Finding a crystal with a set Young's modulus among crystals of space group P4/mmm that contain oxygen

This search covers 11 crystals of space group P4/mmm that contain oxygen. The target is a Young's modulus of 250.6 GPa, with a tolerance of 9.0 GPa, and I calculate the candidates singly with PBEsol in VASP. Before choosing, I collected the formation energy of each candidate from earlier calculations, as shown in the following table.

```
candidate  formation energy (eV/atom)
LuMgNO                          -2.26
NaCaO2                          -1.85
SrAuO2                          -1.51
BaPdO2                          -1.62
LuGa2BiO6                       -1.94
Ca2TiSnO6                       -2.69
SrHfAl2O6                       -3.06
SrTiAl2O6                       -2.75
SrZrAl2O6                       -3.07
K2TaSbO6                        -2.20
LaMgNO                          -1.83
```

For crystals of space group P4/mmm that contain oxygen, the Young's modulus is mostly lower where the formation energy is higher, according to earlier results. This guided my choice.

1. I started with K2TaSbO6. Its Young's modulus comes out as 305.8 GPa.
2. The value is above the target. I therefore chose NaCaO2, with its higher formation energy of -1.85 eV/atom, and got 91.2 GPa.
3. The value is too low. So the next pick is LuGa2BiO6, whose formation energy is lower, at -1.94 eV/atom. It gives 255.3 GPa.

This crystal is the one that matches the target of 250.6 GPa, so the search is complete.